A target density among crystals of two elements

Target: a density of 3.1 g/cm³, within 0.5 g/cm³, among 13 crystals of two elements. Each candidate is calculated in turn using PBE in CP2K. Listed below is the mean atomic mass of each candidate, known beforehand.

```
candidate	mean atomic mass (u)
SiSn (Pmm2)	73.40
CdTe (NiAs type)	120.00
Hf2Ag (I4/mmm)	154.95
SnSb (NiAs type)	120.23
ZrSi (Cmmm)	59.65
PtMo (P4/mmm)	145.52
MgF2 (Imma)	20.77
HgS (wurtzite)	116.33
ZnO (P4_2/mnm)	40.69
AlSn (P6_3/mmc)	72.85
SiSn2 (P3m1)	88.50
ZrIr3 (Cu3Au type)	166.97
Sc2O3 (P-42_1c)	27.58
```

In crystals of two elements, as earlier results show, a higher density mostly accompanies a higher mean atomic mass. The search uses this as a guide. First comes SnSb. Its density is 6.5 g/cm³. Above target. Next is SiSn2, whose mean atomic mass is lower, at 88.50 u. It returns 4.7 g/cm³. The straight line through the two latest results meets the target at a mean atomic mass near 60.30 u. The next candidate, ZrSi (59.65 u), returns 5.4 g/cm³. Contrary to the rule of thumb, the result for ZrSi moves away from the target, so the mean atomic mass is only a rough guide. The search continues. As the value is above the target, Sc2O3 is chosen next for its lower mean atomic mass of 27.58 u. It yields 3.1 g/cm³. The search ends with this crystal, which meets the target after four runs.